**Screening of crystals that contain lead for a target effective electron mass**

Among 11 crystals that contain lead, the one with an effective electron mass of 0.187 mₑ, within 0.020 mₑ, is sought. The effective electron mass is calculated for one candidate at a time with PBEsol in Quantum ESPRESSO.

The candidates are listed below together with their band gap, taken from earlier calculations.

\begin{tabular}{lrr}
\hline
candidate & structure & band gap (eV) \\
\hline
Ba2PbAs2O8 & P1 & 3.5 \\
ZnPb3Se2S2 & P3m1 & 0.8 \\
CdSnPbCl6 & P312 & 1.6 \\
GePbB2O6 & R-3 & 3.7 \\
Sr3PbS4 & Pm-3m & 1.3 \\
Cs2Pb2Br5Cl & Fmm2 & 1.7 \\
PbZrO3 & P4mm & 2.1 \\
RbPbI2Br & P4/mmm & 1.2 \\
ZrHfSiPbO8 & I-4m2 & 2.2 \\
HfSiGePbO8 & P2 & 1.6 \\
BaPbS2O6 & P2\_1/m & 3.6 \\
\hline
\end{tabular}

In earlier results for crystals that contain lead, the band gap and the effective electron mass mostly increase together. This relation, limited to crystals that contain lead, served as a guide in the search. The search is started with Cs2Pb2Br5Cl, which gives 0.222 mₑ. As the value exceeds the target, a candidate with a smaller band gap is chosen, namely CdSnPbCl6 (1.6 eV), which yields 0.367 mₑ. Against the expected tendency, CdSnPbCl6 gives a value further from the target, so the band gap cannot be the sole criterion. Further calculations are performed. With the result above the target, RbPbI2Br is selected next for its smaller band gap of 1.2 eV. This yields 0.153 mₑ. Assuming a linear relation between the last two points, the target corresponds to a band gap of roughly 1.3 eV. Among the candidates left, Sr3PbS4 is closest at 1.3 eV, and it yields 0.178 mₑ. As this value lies within the tolerance of the target, the search among the crystals was concluded with this candidate.